The effective hole mass of crystals that contain tellurium and the search for a target value

Using PBEsol in GPAW 26.7.0, we calculate the effective hole mass of 12 crystals that contain tellurium one by one until a value of 2.03 mₑ, within 0.05 mₑ, is found. The atomic positions and cell shapes had already been relaxed with r2SCAN before the present calculations.

For each candidate, the minimum direct gap is already known from earlier calculations, and we list it below.

| candidate | structure | minimum direct gap (eV) |
|---|---|---|
| MgZnHgTe3 | Cm | 0.701 |
| GeSnTeSe | R3m | 0.445 |
| ZnAlSbTe | R3m | 1.112 |
| ZnGaInTe4 | I-4 | 0.939 |
| ZnBeHgTe3 | Cm | 0.846 |
| Cd4TeSeS2 | Cm | 0.357 |
| ZnTeO4 | P2/c | 1.060 |
| Zn7HgTe7Se | Pm | 0.459 |
| GeTe | R3m | 0.763 |
| K5NaTe3 | P-62m | 1.081 |
| ZnHgSnTe3 | Cm | 1.025 |
| TeSO6 | R-3 | 1.476 |

To guide the choice, we rely on earlier results for crystals that contain tellurium: in these, a larger minimum direct gap is mostly found together with a larger effective hole mass. We begin with ZnHgSnTe3, whose effective hole mass comes out at 0.55 mₑ. To raise the value, the next candidate is TeSO6, with a larger minimum direct gap, namely 1.476 eV. Its result is 2.06 mₑ. Since the result falls within the tolerance, the search ends with this crystal.